The volume per atom of TiNb2CN2 (P3m1) is to be brought to 10.40 Å³, with a tolerance of 0.01 Å³, by varying the strain along [11-20] under uniaxial stress. All values are obtained from PBEsol calculations in VASP 6.6.1. Only a limited set of settings is available for the calculations, namely -2.4, -1.2, 0, +1.2 and +2.4 %.

The first run, at 0 %, gives 10.30 Å³. The next setting is fixed by the observation that stretching a crystal usually gives it more volume. As the present value is too low, the run is made at +2.4 %. It gives 10.40 Å³. The result agrees with the target within the tolerance, so the search is stopped after two runs.